### Matching a target net spin moment per atom within crystals that contain iron

We ask which of 13 crystals that contain iron has a net spin moment per atom of 1.2 μB, within 0.1 μB, and calculate the net spin moment per atom one candidate at a time with PBE in GPAW. The following table collects the density of states near the Fermi level of the candidates, taken from earlier calculations.

| candidate | structure | DOS within 0.2 eV of the Fermi level (states/eV per atom) |
|---|---|---|
| MnFeNi6 | P4/mmm | 0.718 |
| Fe2CoNi2Pt3 | Pmm2 | 0.637 |
| FeRu | R-3m | 1.217 |
| Fe2Co3Ni | P3m1 | 1.127 |
| Fe3Co2Ni | P-3m1 | 1.237 |
| Fe4Co2NiPt | C2/m | 0.875 |
| Fe3Co2Pd | Cmmm | 0.973 |
| SrFeNO2 | P4/mmm | 0.442 |
| Fe4Ni | C2/m | 0.958 |
| Sr2FePtO6 | P4/mmm | 0.479 |
| Cd2FeAgTe4 | Cm | 0.556 |
| Ba2FeNiO6 | P4/mmm | 0.687 |
| Ga2Fe3Ag3 | Pmmm | 0.729 |

Earlier results for crystals that contain iron show that those with a higher density of states near the Fermi level mostly have a larger net spin moment per atom. This guides the choice of candidates. The search starts with Fe3Co2Ni and yields 2.1 μB. Since the value lies above the target, we choose a lower density of states near the Fermi level and calculate Fe4Co2NiPt (0.875 states/eV per atom), which gives 1.8 μB. The result exceeds the target. We therefore pick Fe2CoNi2Pt3, whose density of states near the Fermi level is lower at 0.637 states/eV per atom, and obtain 1.3 μB. That matches the target of 1.2 μB, and the search stops after three runs.